## Screening films that contain aluminium for a target ionisation energy

This example shows how to search 11 films that contain aluminium for an ionisation energy of 6.35 eV, to within 0.07 eV, by calculating the ionisation energy of one candidate at a time with PW91 in SIESTA 5.4.2. These calculations start from crystal structures that had been relaxed with another method, namely PBE.

Before we begin, it helps to look at the band gap of each candidate, known from earlier calculations.

```
candidate,crystal structure,film,band gap (eV)
AlInCdO4(11-20),R3m,6.7 Å,1.2
AlP(110),zinc blende,7.8 Å,1.5
LiAlO2(001),P4_12_12,9.4 Å,3.8
LaAlO3(100),I4/mcm,5.4 Å,3.7
AlGa5N6(10-10),P31m,14.4 Å,2.0
Li3Al2GaO6(10-10),P31m,13.9 Å,1.7
Al2BAs3(11-20),P3m1,7.7 Å,0.9
AlGaInAs3(010),–,"10 Å, As at the surface",0.9
ScAlInN3(11-20),P3m1,9.4 Å,0.4
Sc3AlN4(11-20),R-3m,6.3 Å,1.1
AlBN2(11-20),P3m1,8.6 Å,2.7
```

For films that contain aluminium, earlier results suggest that the ionisation energy is mostly higher where the band gap is larger. This is our guide in choosing the next candidate.

First, Sc3AlN4(11-20): the calculation gives 3.55 eV.

The result is below the target, so the next candidate should have a larger band gap. We choose LiAlO2(001), with 3.8 eV, and get 6.39 eV.

This is within the tolerance, so this crystal is the one we were looking for.